Among 10 crystals that contain oxygen, the aim was to find one with a band gap of 5.48 eV, within 0.10 eV. Each candidate was calculated separately with LDA in GPAW.

For each candidate, the mean nearest-neighbour distance was known from earlier calculations. The values were as follows.

```
candidate,structure,mean nearest-neighbour distance (Å)
ZrGe2SnO6,Fm-3m,2.1566
SiO2,P4_12_12,1.6204
Si3GeO8,Pmmm,1.7800
NbO,Pm-3m,2.0735
KLaTi2O6,Fm-3m,2.0863
Ba2ZrTiO6,Amm2,2.1089
TiGeO4,P6_3mc,1.7466
LiGaO2,I4_1/amd,1.9756
Y4ZrHfSi2O14,Cm,1.8415
ScTaGe2O6,Fm-3m,2.1166
```

Earlier results for crystals that contain oxygen showed that those with a larger mean nearest-neighbour distance mostly had a smaller band gap, and this was used to guide the choice of candidates.

1. I started with Si3GeO8, which gave 4.04 eV.
2. This was too low, so a crystal with a smaller mean nearest-neighbour distance was chosen next: SiO2, whose mean nearest-neighbour distance was 1.6204 Å. It gave 5.54 eV.

The result was within the tolerance, so this crystal was the one looked for.